We sought the share of Bi replaced by Sb at which the volume per atom of LaPtBi (half-Heusler) reaches 26.658 Å³, within 0.060 Å³, using r2SCAN calculations in the unnamed code. Only the settings 0, 25, 50, 75 and 100 % are accessible in the present set of runs.

At 0 %, the initial calculation yields 27.833 Å³. 25 % was tried next, because the first run, made at the end of the range of settings, gave a value that was too high and left candidates on one side only. It gave 27.542 Å³.

Because the previous step did not go far enough, the next run was at 50 %. It gives 27.248 Å³. The last step went in the right direction but not far enough, so we continued to 100 %, which gives 26.662 Å³. With 26.662 Å³ at 100 %, the search ends after four runs.

The runs described above are listed below in the order in which they were performed.

```
share replaced (%),volume per atom (Å³)
0,27.833
25,27.542
50,27.248
100,26.662
```